### Screening crystals of three elements for a prescribed effective hole mass

Among 10 crystals of three elements, one is to be found whose effective hole mass equals 1.9 mₑ within a tolerance of 0.1 mₑ. The candidates are calculated one after another, with revTPSS in VASP. The crystal structures had been relaxed with PBEsol before these calculations were made. The band gap of each candidate is known from earlier calculations and is listed in the table below.

\begin{tabular}{lrr}
\hline
candidate & structure & band gap (eV) \\
\hline
Ca3PbO4 & C2/m & 2.54 \\
LiNbCl6 & R-3 & 2.21 \\
ZrSiC2 & P3m1 & 0.57 \\
Si7SnC8 & R3m & 0.41 \\
Ga3InN4 & Amm2 & 0.67 \\
InB3N4 & P-43m & 3.41 \\
Cd5Se2S3 & R3m & 0.90 \\
LaH2F & P4/mmm & 2.67 \\
YNbO4 & P-4m2 & 1.69 \\
ScAlN2 & P-4m2 & 2.07 \\
\hline
\end{tabular}

Earlier results for crystals of three elements show that those with a larger band gap mostly have a larger effective hole mass. This is used to guide the choice of the next candidate. The first candidate is YNbO4, and its effective hole mass is found to be 1.3 mₑ. Since the result falls short of the target, the next candidate should have a larger band gap. ScAlN2 is chosen (2.07 eV), and 1.9 mₑ is obtained. The crystal sought has thus been found, after two runs.